Finding the strain along [010] under uniaxial stress that gives Si5Ge6Sn (C2) a chosen volume per atom

Which strain along [010] under uniaxial stress gives Si5Ge6Sn (C2) a volume per atom of 23.89 Å³, within 0.01 Å³? Calculations with GFN1-xTB, carried out in tblite 0.8.0, settle this. Calculations are available only at 0, +1, +2 and +3 %.

At 0 %, the first calculation gives 23.74 Å³. The value so far is too low. It is known that stretching a crystal usually gives it more volume. The next run therefore uses +2 %, which gives 23.89 Å³. This lies within the tolerance of the target, and the search ends.